**Finding the biaxial strain in the (001) plane that gives Ba2NbSnO6 (P4/mmm) a chosen volume per atom**

Below, the biaxial strain in the (001) plane is varied for Ba2NbSnO6 (P4/mmm) until its volume per atom lies within 0.030 Å³ of 14.736 Å³. The calculations were done in VASP 6.6.1 with PBE. Keep in mind that runs exist for -1.5, -0.75, 0, +0.75 and +1.5 % only.

A first calculation at -1.5 % yields 14.678 Å³. At this point the result is too low. It is known that stretching a crystal usually gives it more volume. The search therefore continues with -0.75 %, and the value becomes 14.824 Å³. The target of 14.736 Å³ lies between the results for -1.5 % and -0.75 %, two neighbouring settings, and neither comes close enough. The best available is -1.5 % at 14.678 Å³. Interpolating linearly between them puts the target at roughly -1.20 %.